Search over biaxial strain in the (001) plane for a target band gap in ZrSn2Pb3O9 (Pmm2)

At which biaxial strain in the (001) plane does the band gap of ZrSn2Pb3O9 (Pmm2) reach 2.443 eV, within 0.006 eV? Calculations with r2SCAN in the unnamed plane-wave code answer this question. Runs are restricted to -0.5, 0, +0.5 and +1 %, and no intermediate settings can be computed.

With the first setting, 0 %, the value is 2.474 eV. Too high so far. A single run cannot show the direction, so the next run is at +1 %, which gives 2.374 eV. According to a straight line through the last two runs, about +0.31 % should meet the target. The run at +0.5 %, the closest setting, gives 2.441 eV. This lies within the tolerance, and the search ends here.